**Screening sheets that contain tungsten by ionisation energy**

This search uses r2SCAN+rVV10 in VASP 6.6.1 to calculate the ionisation energy of 8 sheets that contain tungsten, one at a time, until one comes to 4.819 eV within 0.020 eV.

Each candidate's band gap is available from earlier work, summarised here:

```json
[
  {"candidate": "WMoSe4", "form": "single layer", "band gap (eV)": 1.594},
  {"candidate": "WSe2", "form": "2 layers", "band gap (eV)": 1.552},
  {"candidate": "WMoTe3Se", "form": "2 layers", "band gap (eV)": 1.181},
  {"candidate": "Ag2WSe4", "form": "2 layers", "band gap (eV)": 1.222},
  {"candidate": "WMoTe4", "form": "3 layers", "band gap (eV)": 1.145},
  {"candidate": "WTe2", "form": "4 layers", "band gap (eV)": 1.059},
  {"candidate": "WS2", "form": "turned 180°, S over W", "band gap (eV)": 1.562},
  {"candidate": "W2Te3S", "form": "single layer", "band gap (eV)": 1.216}
]
```

Earlier results for sheets that contain tungsten show that those with a larger band gap mostly have a higher ionisation energy, which helps guide the choice.

First up is WSe2, which gives 5.268 eV.

That is too high, so a crystal with a smaller band gap is next: WMoTe3Se, whose band gap is 1.181 eV. It gives 5.164 eV.

Above target. Next is WTe2, chosen for its smaller band gap (1.059 eV), and it gives 4.817 eV.

This is the crystal we were looking for, found after three runs.